This search asks which of 14 films that contain germanium has an ionisation energy of 4.66 eV, within 0.10 eV. We calculate the ionisation energy with PBE in VASP, one candidate at a time. We take the crystal structures from relaxations carried out with PBEsol.

Earlier calculations supply these values of the band gap for the candidates:

| candidate | crystal structure | film | band gap (eV) |
|---|---|---|---|
| Sc2GeS4(100) | I-4m2 | 7.8 Å | 0.648 |
| Si4GeC(11-20) | P3m1 | 3.6 Å | 0.541 |
| MgGeN2(11-20) | R-3m | 7.4 Å | 0.335 |
| Al2SiGeO7(010) | Cm | 11.8 Å | 2.934 |
| SiGe(110) | zinc blende | 15.7 Å, H-capped | 0.857 |
| GeO2(101) | rutile | 7.3 Å | 1.818 |
| Ge2SnO6(001) | C2/c | 5.3 Å | 1.294 |
| Ge3Sn3Te3SeS2(010) | Cm | 12.4 Å | 0.682 |
| SiGeN2O(001) | P2_1 | 9.6 Å | 2.701 |
| Sc2GeTe4(100) | I-4m2 | 5.8 Å | 0.691 |
| Ge3Sn(10-10) | P-3m1 | 7.2 Å, H-capped | 0.637 |
| Ge2SnTe2Se(11-20) | P3m1 | 8.4 Å | 0.526 |
| ZnGeP2(110) | I-42d | 5.8 Å | 0.198 |
| Ge2Sb2Te5(100) | P-1 | 10.2 Å | 0.195 |

The search draws on a trend from earlier results: films that contain germanium with a larger band gap mostly have a higher ionisation energy.

First, we calculate Ge2Sb2Te5(100) and obtain 4.45 eV.

Too low, so we choose MgGeN2(11-20), whose band gap is larger at 0.335 eV. Its result is 4.27 eV.

Against the rule of thumb, MgGeN2(11-20) lands further from the target. The band gap alone does not decide the outcome. Since the value is too low, we move to a larger band gap and calculate Ge3Sn(10-10) (0.637 eV), which yields 4.42 eV.

A linear estimate through the last two results gives a band gap of about 1.120 eV for the target. Ge2SnO6(001), at 1.294 eV, comes closest among those left and yields 6.86 eV.

A linear estimate from the last two results places the target near a band gap of 0.702 eV. The closest remaining candidate is Sc2GeTe4(100), at 0.691 eV, which yields 4.89 eV.

The last two results, joined by a straight line, point to a band gap of about 0.621 eV. Of the candidates left, Sc2GeS4(100) lies closest with 0.648 eV. It gives 4.64 eV.

This crystal meets the target, and the search ends.